The question is at which biaxial strain in the (10-10) plane the volume per atom of Si5Ge7 (P3m1) reaches 23.425 Å³, within 0.100 Å³. We answer it with PBE calculations in GPAW. No settings other than -3, -1.5, 0, +1.5 and +3 % can be used for a run.

At 0 %, the first calculation gives 22.359 Å³.

Known from physics: stretching a crystal usually gives it more volume. With the current value too low, the search moves to +3 % and obtains 23.415 Å³.

This lies within the tolerance around the target of 23.425 Å³, so the search ends after two runs.